We search for the biaxial strain in the (001) plane that brings the effective electron mass of Sr2MgWO6 (I4/m) to 1.23 mₑ ± 0.01 mₑ, using PBEsol in CP2K. The accessible settings are limited to -3, -2, -1 and 0 %.

The search begins at 0 %, with a result of 1.19 mₑ. At the end of the range, the first run fell short of the target. That leaves the settings on one side only. With -1 %, the result is 1.20 mₑ. The last step helped but fell short. The run at -2 %, further along, gives 1.23 mₑ. With the result this close to 1.23 mₑ, within the tolerance, no further runs are needed. The search took three runs.